# The band gap of C (diamond) as a function of uniaxial strain along x: locating a target value

The aim here is to find the uniaxial strain along x at which the band gap of C (diamond) comes to 4.11 eV, within 0.03 eV. Each step is an r2SCAN calculation run in the unnamed plane-wave code. Since calculations could be done at 0, +0.79, +1.5 and +3.77 % only, the question must be answered among these values.

Starting at 0 %, we find 4.36 eV. Starting from the end of the range gave a value that was too high. That leaves settings on one side only. With +0.79 % the result is 4.24 eV.

From a straight line through the two latest points, the target should lie at roughly +1.65 %. A run at +1.5 %, the nearest setting to this, yields 4.13 eV. That is close enough to 4.11 eV, and the search stops after three runs.